Question: at which share of O replaced by S does the bulk modulus of Mg2ZnCdO4 (Pm) come to 98 GPa, within 3 GPa? I answer it with PBEsol calculations in VASP. I have no settings other than 0, 25, 50, 75 and 100 % to work with.

The first run, at 50 %, gives 81 GPa. That is below the target. I cannot yet tell the direction, so I run 75 % as well. Result: 73 GPa. Wrong direction. I go to the other side, 25 %. It gives 99 GPa. This result is within the tolerance, so no further runs are needed. By interpolation, I estimate 98 GPa at about 26.4 %.

Below are all runs, in the order in which I ran them.

| share replaced (%) | bulk modulus (GPa) |
|---|---|
| 50 | 81 |
| 75 | 73 |
| 25 | 99 |